The question is which of 11 films that contain magnesium has an ionisation energy of 5.25 eV, within 0.09 eV. We calculate the ionisation energy one candidate at a time, with r2SCAN+D3(BJ) in VASP. The crystal structures were relaxed beforehand with PBEsol.

The table below gives the band gap of the candidates, as found in earlier calculations.

| candidate | crystal structure | film | band gap (eV) |
|---|---|---|---|
| CaMgSi(001) | Pnma | 16.5 Å | 0.24 |
| Mg3Te2S(11-20) | P-3m1 | 10.0 Å | 1.02 |
| MgSnN2(11-20) | R3m | 6.8 Å | 0.64 |
| Mg2Si2SeO5(100) | – | 12 Å, Se at the surface | 1.24 |
| MgO(10-10) | wurtzite | 14.3 Å | 3.51 |
| MgSiO3(100) | – | 12 Å, O at the surface | 5.32 |
| MgS(110) | rock salt | 11.0 Å | 2.34 |
| Mg2ZnCdO4(001) | – | 12 Å, Cd at the surface | 0.76 |
| Mg2Si2SO5(100) | – | 12 Å, S at the surface | 3.08 |
| YbMg2Sb2(0001) | P-3m1 | 22.2 Å | 1.33 |
| MgZnO2(100) | Pmn2_1 | 9.8 Å | 2.62 |

In earlier results for films that contain magnesium, the band gap and the ionisation energy mostly rise together: a larger band gap tends to come with a higher ionisation energy. This informs which candidate we take.

First we calculate Mg2Si2SO5(100) and obtain 6.13 eV.

Too high. The next candidate, MgS(110), has a smaller band gap of 2.34 eV and gives 5.30 eV.

This is the crystal we were looking for, and the search ends here.